This search looks for the biaxial strain in the (001) plane at which the density of NiPtGe2 (Pmc2_1) comes to 10.755 g/cm³, to within 0.020 g/cm³. MACE-MPA-0 calculations, run in MACE. Only 0, +1.2, +2.4 and +3.6 % are open for calculation.

The first calculation, at 0 %, returns 10.828 g/cm³. As stretching a crystal usually lowers its density, a value that is too high calls for a step toward +2.4 %. That run gives 10.578 g/cm³. Drawing a line through the last two results gives about +0.7 %. At +1.2 % the result is 10.707 g/cm³. The target of 10.755 g/cm³ is bracketed by the neighbouring settings 0 % and +1.2 %, yet both results miss the tolerance. The nearer one is +1.2 %, giving 10.707 g/cm³. A straight line between them reaches 10.755 g/cm³ at about +0.7 %. No available setting meets the target.